## A search of crystals of space group P-4m2 that contain phosphorus by shear modulus

Among 12 crystals of space group P-4m2 that contain phosphorus, one with a shear modulus of 29.54 GPa is wanted. Results within 2.00 GPa count as a match. The shear modulus comes from PET-OMat-S calculations in UPET, done for one candidate after another. Earlier calculations give the mean nearest-neighbour distance for every candidate. We collect them in the following table.

```
candidate  mean nearest-neighbour distance (Å)
Ni2PBr                                   2.252
In2SbP                                   2.685
AlInP2                                   2.442
Li2CrCoP2                                2.391
GaBP2                                    2.122
InAuP2                                   2.463
Li2FeCoP2                                2.342
Al2SbP                                   2.494
InB3P4                                   2.065
In3AsP2                                  2.603
Ga2SbP                                   2.498
Al3AsP2                                  2.407
```

We use a trend to guide the search. For crystals of space group P-4m2 that contain phosphorus, earlier results link a larger mean nearest-neighbour distance to a lower shear modulus in most cases.

For the first run, I chose AlInP2. Its calculated shear modulus is 37.74 GPa.

This result is too high. So the next candidate should have a larger mean nearest-neighbour distance. I chose Ga2SbP, with a mean nearest-neighbour distance of 2.498 Å. It gives 36.05 GPa.

This is too high. The next choice is In3AsP2, which has a larger mean nearest-neighbour distance of 2.603 Å. Its result is 29.33 GPa.

The result lies within the tolerance. This crystal is the answer, found after three runs.